**Picking a crystal by its density from crystals with the rutile structure**

One of 11 crystals with the rutile structure is wanted whose density is 11.5 g/cm³ within 0.2 g/cm³. The density comes from OFR2 runs in VASP 6.6.1, one crystal per run.

The mean atomic mass of each candidate, known beforehand, is listed below.

| candidate | mean atomic mass (u) |
|---|---|
| Li2O | 10.0 |
| RuS2 | 55.1 |
| K2O | 31.4 |
| SnO2 | 50.2 |
| RuO2 | 44.4 |
| GeO2 | 34.9 |
| RuSe2 | 86.3 |
| VS2 | 38.4 |
| Rb2O | 62.3 |
| Na2O | 20.7 |
| IrO2 | 74.7 |

The mean atomic mass serves as a guide here, since earlier results for crystals with the rutile structure show that a higher mean atomic mass mostly comes with a higher density.

The calculation for Na2O, the first candidate, yields 2.1 g/cm³. The result is below the target. We move to a higher mean atomic mass and take IrO2 (74.7 u), which gives 11.6 g/cm³. That is the crystal sought. Search complete after two runs.